At which biaxial strain in the (001) plane does the in-plane stress of Ca2In2O5 (Ima2) come to 2.1 GPa, within a tolerance of 0.2 GPa? To answer this, a series of PBE calculations was run in the unnamed plane-wave code. Calculations are available only at -1, -0.5, +0.5 and +1 %, so the answer can be given only in terms of these settings.

At -1 %, the initial run produces -2.1 GPa. The value obtained so far is too low, and since more stretching needs more tensile stress, the next run was placed at +0.5 %, which gave 1.0 GPa.

The last two runs, joined by a straight line, suggest that the target lies at about +1.03 %. The next run therefore uses +1 %, the nearest setting available, and gives 2.0 GPa. With this value inside the tolerance, the search is complete, having taken three runs in total.